### Sifting through aluminium-doped crystals in pursuit of a given substitution energy

Among 11 aluminium-doped crystals, is there one whose substitution energy comes to -1.639 eV, within 0.100 eV? The substitution energy of each candidate is worked out in turn, using PET-OMat-S in UPET.

For each candidate, the change in volume per atom has already been calculated. Those values are as follows.

| candidate | crystal structure | defect | change in volume (%) |
|---|---|---|---|
| TaW3Si8 | Cmmm | Al-doped, cell of 36 atoms | 0.436 |
| MoSi2C3 | P3m1 | Al-doped, cell of 48 atoms | 0.632 |
| Sc2GeTe4 | I-4m2 | Al-doped, cell of 35 atoms | -0.439 |
| Ge2SiN4 | P2_1/m | Al-doped, cell of 28 atoms | 0.159 |
| Zn2TeS | R3m | Al-doped, cell of 28 atoms | 0.759 |
| Ga5In3N8 | P3m1 | Al-doped, cell of 48 atoms | -0.405 |
| MgZn3O4 | P3m1 | Al-doped, cell of 48 atoms | -0.348 |
| SiGeO4 | P-42_1m | Al-doped, cell of 24 atoms | 1.950 |
| Co3Ni2Si10 | Immm | Al-doped, cell of 30 atoms | 3.608 |
| CuGe2As3 | Cc | Al-doped, cell of 36 atoms | -0.379 |
| Ni4As3Se5 | R3 | Al-doped, cell of 24 atoms | 2.654 |

For aluminium-doped crystals, past results indicate that the change in volume per atom and the substitution energy tend to rise together. A larger change in volume per atom therefore points to a higher substitution energy, which informs the next choice.

First up is Al-doped Ga5In3N8: its substitution energy comes out at -1.757 eV. Since the value is below the target, a crystal with a larger change in volume per atom comes next. Al-doped MgZn3O4, whose change in volume per atom is -0.348 %, yields -2.817 eV. Here the rule of thumb fails: the value for Al-doped MgZn3O4 moves away from the target, so the change in volume per atom cannot be all that matters. The search carries on. To bring the value up, the next choice has a larger change in volume per atom: Al-doped MoSi2C3, at 0.632 %, giving 0.606 eV. A straight line through the last two points suggests a change in volume per atom near -0.011 %. Of those left, Al-doped Ge2SiN4 (0.159 %) comes closest, and yields -1.573 eV. That settles it: this is the crystal that meets the target of -1.639 eV.